In this example we wanted to know at which thickness of a film with (11-20) faces the density of states near the Fermi level of TiW2 (CdI2 type) reached 1.390 states/eV per atom, within 0.020 states/eV per atom. We answered this with PBE calculations in CP2K. All structures had been relaxed with PBEsol before we ran the calculations described here. We restricted ourselves to 4.4, 6.7, 8.9 and 11.1 Å, because no calculations could be carried out at any other setting.

We began with a run at 8.9 Å, which gave 1.055 states/eV per atom.

That was too low. To learn which way the value changed, we ran a second calculation at 4.4 Å, which gave 1.395 states/eV per atom.

Since this was close enough to the target of 1.390 states/eV per atom, no further runs were needed.